For SiC (wurtzite), a lattice parameter a of 3.0533 Å is wanted, within 0.0030 Å. The pressure that gives it is found from MEAM calculations in LAMMPS. No settings other than 0, 5, 10 and 15 GPa can be used for the runs.

At 5 GPa, a first value of 3.0338 Å is obtained. The present value is too low. The side to search is set by a known relation: pressure usually shortens the lattice parameters. Accordingly 0 GPa is used. It yields 3.0548 Å. The target of 3.0533 Å is therefore reached within the tolerance. The search stops here. An interpolation between the runs places exactly 3.0533 Å at about 0.36 GPa.